# The minimum direct gap of crystals that contain tantalum and the choice of a candidate

Here the task is to find, among 8 crystals that contain tantalum, a crystal with a minimum direct gap of 1.50 eV, within 0.10 eV. The minimum direct gap is calculated in VASP with optB86b-vdW, candidate by candidate. The crystal structures had been relaxed beforehand with r2SCAN.

The search can draw on the mean atomic mass of each candidate, already known and given in the table below.

```json
[
  {"candidate": "TaNb2AsO10", "structure": "Pm", "mean atomic mass (u)": 43.0},
  {"candidate": "MgTaNbO6", "structure": "P-42_1m", "mean atomic mass (u)": 43.8},
  {"candidate": "TaNb2PO10", "structure": "Pm", "mean atomic mass (u)": 39.8},
  {"candidate": "TaInO4", "structure": "P2/c", "mean atomic mass (u)": 60.0},
  {"candidate": "Ta2O5", "structure": "C2/c", "mean atomic mass (u)": 63.1},
  {"candidate": "Na2TaO3", "structure": "C2/m", "mean atomic mass (u)": 45.8},
  {"candidate": "TaNb2SbO10", "structure": "Pm", "mean atomic mass (u)": 46.3},
  {"candidate": "TaNb2VO10", "structure": "Pm", "mean atomic mass (u)": 41.3}
]
```

For crystals that contain tantalum, previous results indicate that the minimum direct gap is mostly larger where the mean atomic mass is higher. The search uses this to select candidates.

The calculation for the first candidate, Ta2O5, yields 3.36 eV.

The value exceeds the target, so the search moves to a lower mean atomic mass, taking TaNb2SbO10 (46.3 u). Its result is 2.08 eV.

Too high a result calls for a lower mean atomic mass. The choice falls on TaNb2VO10, whose mean atomic mass is 41.3 u, and it gives 1.73 eV.

This is too high, so a crystal with a lower mean atomic mass comes next: TaNb2PO10, with a mean atomic mass of 39.8 u. It gives 1.56 eV.

This crystal meets the target, and the search ends after four runs.